**Target formation energy within a group of crystals with the zinc-blende structure**

Target: a formation energy of -0.34 eV/atom, within 0.02 eV/atom. Candidates: 10 crystals with the zinc-blende structure. Each is calculated in turn with r2SCAN+D3(BJ) in GPAW 26.7.0. The table below gives the mean nearest-neighbour distance of every candidate. These values come from earlier calculations.

| candidate | mean nearest-neighbour distance (Å) |
|---|---|
| ZnSe | 2.44 |
| CuS | 2.23 |
| CdSe | 2.64 |
| AlSb | 2.66 |
| HgI | 3.11 |
| CuI | 2.60 |
| BeTe | 2.43 |
| AlAs | 2.45 |
| HgSe | 2.67 |
| GaSe | 2.63 |

Trend for crystals with the zinc-blende structure: larger mean nearest-neighbour distance, mostly higher formation energy. Used to guide the search.

The first candidate is AlAs. Its formation energy is -0.61 eV/atom. Too low, so the search moves to a larger mean nearest-neighbour distance. HgSe has 2.67 Å and gives -0.27 eV/atom. A straight line through the last two results puts the target at a mean nearest-neighbour distance of about 2.62 Å. Of the candidates left, GaSe comes nearest, with 2.63 Å. It gives -0.20 eV/atom. The result for GaSe moved away from the target, against the rule of thumb. So the mean nearest-neighbour distance is not all that counts. The search goes on. Since the result exceeds the target, the next candidate should have a smaller mean nearest-neighbour distance. This is CuI (2.60 Å), which gives -0.33 eV/atom. This crystal meets the target. Done.